The search is for a crystal among 8 crystals of space group Amm2 whose formation energy is -2.017 eV/atom, within 0.080 eV/atom. Candidates are calculated one at a time with vdW-DF-cx in SIESTA. From earlier calculations, the mean nearest-neighbour distances of the candidates are as follows.

| candidate | mean nearest-neighbour distance (Å) |
|---|---|
| Li4PC2N3 | 1.643 |
| TiWSi4 | 2.572 |
| WMoO6 | 1.812 |
| Ni5AgSn2 | 2.567 |
| WMoS6 | 2.259 |
| BaSrRu2O6 | 2.121 |
| HfWSi4 | 2.601 |
| WMoSe6 | 2.402 |

Previous results for crystals of space group Amm2 show mean nearest-neighbour distance and formation energy rising mostly together, those with a larger mean nearest-neighbour distance having a higher formation energy. This guides the selection.

TiWSi4 is taken first, with a result of -0.266 eV/atom. The value exceeds the target, so the search moves to a smaller mean nearest-neighbour distance, taking WMoO6 (1.812 Å). Its result is -2.216 eV/atom. The result is too low. The next candidate therefore has a larger mean nearest-neighbour distance: BaSrRu2O6, at 2.121 Å, which gives -1.984 eV/atom. This crystal meets the target, and the search ends after three runs.